### Which biaxial strain in the (0001) plane yields the wanted minimum direct gap for YScGaN3 (P3m1)

At what biaxial strain in the (0001) plane does YScGaN3 (P3m1) have a minimum direct gap of 1.793 eV, within 0.007 eV? PBE runs in SIESTA are used to find out. The available settings are -1.5, -0.75, 0, +0.75 and +1.5 %, and nothing in between can be run.

Starting at 0 % yields 1.820 eV. That is too high. One run cannot show which way to go, so a second one follows at +0.75 %. It gives 1.853 eV. By a linear estimate, the target lies near -0.61 %. The next run uses the nearest setting, -0.75 %, and returns 1.792 eV. This lies within the tolerance. Done in three runs.

Below, each run from the text above appears in sequence.

| strain (%) | minimum direct gap (eV) |
|---|---|
| 0 | 1.820 |
| 0.75 | 1.853 |
| -0.75 | 1.792 |